## Search among crystals of space group C2/m by mean nearest-neighbour distance

Among 11 crystals of space group C2/m, the aim is a mean nearest-neighbour distance of 2.0252 Å within 0.0400 Å. Candidates are calculated one after another with PET-OMAD-S in UPET.

Below, each candidate appears with its known mean atomic mass.

```
candidate  mean atomic mass (u)
Ti6C5                      31.6
Zr6CN5                     52.4
Na6ZnGe2                   38.7
Nb2O5                      38.0
HfTi3N4                    47.3
Pt2RuTe6                  139.6
Sc3B2N5                    22.7
Zr4CuAg                    89.4
Si5Ge                      35.5
Pb6SeS5                   123.5
Si2GeC3                    27.5
```

Earlier results for crystals of space group C2/m show that those with a higher mean atomic mass mostly also have a larger mean nearest-neighbour distance. This guides the choice of candidates.

The first candidate is Si5Ge, with a mean nearest-neighbour distance of 2.3542 Å. For Si2GeC3, chosen for its lower mean atomic mass of 27.5 u after a result that was too high, the calculation gives 1.7312 Å. Next is Ti6C5, with a mean atomic mass of 31.6 u, closest among the remaining candidates to the estimate of 31.3 u from a straight line through the last two results. It gives 2.0674 Å. In total, three runs were made. The results of those runs and the rule used to choose candidates suggest that the wanted crystal should have a mean atomic mass from 27.5 u to 31.6 u. No candidate left untried lies in that range. The closest result was 2.0674 Å, for Ti6C5.